Here I determine the biaxial strain in the (110) plane at which Fe2CoGe (F-43m) reaches a density of states near the Fermi level of 0.432 states/eV per atom, within 0.005 states/eV per atom, by calculation with MS-B86bl in VASP 6.6.1. The structures used here had already been relaxed with PBEsol. I can only carry out calculations at -2, -1, 0, +1 and +2 % and at no other setting.

Starting at -1 %, I get 0.382 states/eV per atom. Since the result is too low and a single run shows no direction, I add a run at -2 %. It yields 0.361 states/eV per atom. I draw a straight line through the last two results. It meets the target near +1.4 %, so I run at +1 %, the closest setting, and get 0.435 states/eV per atom. With 0.435 states/eV per atom at +1 %, the target of 0.432 states/eV per atom is reached, after three runs in total.